The change in volume per atom of point defects in crystals that contain selenium: looking for a target value

Out of 13 point defects in crystals that contain selenium, I looked for one with a change in volume per atom of 4.29 %, within 0.20 %. Each candidate was calculated in turn using PET-OMat-S+D3(BJ) in UPET.

Values of the distance to the site's neighbours from earlier calculations are available for all the candidates and are listed in the table.

```
candidate,crystal structure,defect,mean distance to neighbours (Å)
ZrSnSe4,P-3m1,25% In,2.77
Ga2SeS,P3m1,"Si-doped, cell of 32 atoms",2.28
Hf2Sn2Se5S3,Pm,"Bi-doped, cell of 24 atoms",3.05
Sb4Te3Se3,Pm,16.7% Cl,2.91
MoTeSe,P-6m2,"P-doped, cell of 24 atoms",2.46
Cd4Te3Se,P3m1,"S-doped, cell of 32 atoms",2.59
ZrHf2Se6,P-3m1,"Ti-doped, cell of 36 atoms",2.59
HfSeS,P-3m1,"I-doped, cell of 24 atoms",2.92
Sn2SeS3,P3m1,5.56% I,3.05
ZnHgSeS,Pmm2,"P-doped, cell of 32 atoms",2.37
Sb2Se3,Pnma,"Ti-doped, cell of 40 atoms",2.55
Ga4SeS3,P3m1,"As-doped, cell of 32 atoms",2.41
Al2TeSe,P6_3mc,"Sb-doped, cell of 32 atoms",2.63
```

In earlier results for point defects in crystals that contain selenium, the distance to the site's neighbours and the change in volume per atom mostly rise together, with a larger distance to the site's neighbours going with a larger change in volume per atom, and this guided the choice.

First, Si-doped Ga2SeS was calculated, and the result is -0.11 %.

The result falls short of the target, so I-doped HfSeS was chosen for its larger distance to the site's neighbours (2.92 Å). It gives 2.61 %.

Since the result is too low, I moved to Bi-doped Hf2Sn2Se5S3, whose distance to the site's neighbours is larger at 3.05 Å, and this gives 4.20 %.

Since this is within the tolerance, the search ended here with the crystal that was being looked for, having needed three runs.